**Searching crystals that contain gold for a given Fermi velocity**

The task in this entry is to find, among 9 crystals that contain gold, one whose Fermi velocity is 2.1 ×10⁵ m/s within 0.2 ×10⁵ m/s. Each candidate is calculated separately with BEEF-vdW in VASP. The mean atomic mass of each candidate is already known and is listed below.

```
candidate   structure  mean atomic mass (u)
NbAu2          I4/mmm                 162.3
YAu2           I4/mmm                 160.9
AuPt        CsCl type                 196.0
AuPd        CsCl type                 151.7
Au3Pt      Cu3Au type                 196.5
HfAu2          I4/mmm                 190.8
AuPd3          I4/mmm                 129.1
NiAu        CsCl type                 127.8
AuPt3          I4/mmm                 195.6
```

I choose candidates with the help of earlier results for crystals that contain gold: in these, the mean atomic mass and the Fermi velocity mostly rise together, so a higher mean atomic mass points to a higher Fermi velocity.

The first candidate is YAu2, and its Fermi velocity comes out as 6.3 ×10⁵ m/s. That is too high, so I turn to a crystal with a lower mean atomic mass: AuPd3, whose mean atomic mass is 129.1 u. It gives 2.1 ×10⁵ m/s. This is the crystal I was looking for.